# Identifying a crystal with the required mean nearest-neighbour distance from among crystals that contain sodium

Which of 12 crystals that contain sodium has a mean nearest-neighbour distance of 2.7143 Å, within 0.0600 Å? Candidates are calculated one by one, using PBE+D3(BJ) in SIESTA. The candidates and their known mean atomic masses are listed below.

| candidate | mean atomic mass (u) |
|---|---|
| NaMgAs (P4/nmm) | 41 |
| NaAgGeS3 (P2_1) | 50 |
| NaBr (rock salt) | 51 |
| Na2Sb2TeSe3 (Pm) | 82 |
| Na2Se3 (Cmc2_1) | 57 |
| Na2CO3 (P6_3/mmc) | 18 |
| NaBF4 (Cmcm) | 18 |
| Ba2NaClO6 (Fm-3m) | 43 |
| BaNa2SnO4 (C2/m) | 46 |
| Na2Te3 (Cmce) | 86 |
| NaCl (rock salt) | 29 |
| Ba2NaLiSb2 (P-62m) | 91 |

For crystals that contain sodium, previous results indicate that the mean nearest-neighbour distance is mostly larger where the mean atomic mass is higher. The choice of the next candidate follows this trend. NaBF4 was calculated first and gives 1.5653 Å. Next comes Na2Sb2TeSe3, chosen for its higher mean atomic mass of 82 u because the last result was too low, and it yields 2.9239 Å. The value exceeds the target. We therefore moved to Na2Se3, whose mean atomic mass is lower at 57 u, and obtained 2.7374 Å. The result lies within tolerance of the target of 2.7143 Å, so the search closes with this crystal.